This section searches 10 crystals of two elements for a density of 6.681 g/cm³, with a tolerance of 0.300 g/cm³. The density of each candidate is computed in turn with VASP 6.6.1 at the PBE level.

Known values of mean atomic mass for each candidate are given in the table.

```
candidate     structure  mean atomic mass (u)
ZrH5              P-62m                    16
RbBi3        Cu3Au type                   178
CdAu           P4_2/ncm                   155
Zr3S2              Immm                    68
CdMo2              R-3m                   101
SiGe6              Cmmm                    66
SiF           CsCl type                    24
SiN                Pnnm                    21
In5O               R-3m                    98
Ru2W       antifluorite                   129
```

Earlier results for crystals of two elements show that those with a higher mean atomic mass mostly have a higher density. This was used to guide the choice. The first candidate is CdMo2, with a density of 9.159 g/cm³. Too high a value calls for a lower mean atomic mass. The next candidate, SiGe6 with 66 u, gives 5.458 g/cm³. A straight line through the last two results puts the target at a mean atomic mass of about 78 u. Of the candidates left, Zr3S2 comes nearest, with 68 u, and it gives 6.038 g/cm³. Since the value is too low, the next candidate should have a higher mean atomic mass. In5O (98 u) is chosen and gives 6.813 g/cm³. With this result the search is complete: this crystal is the one required.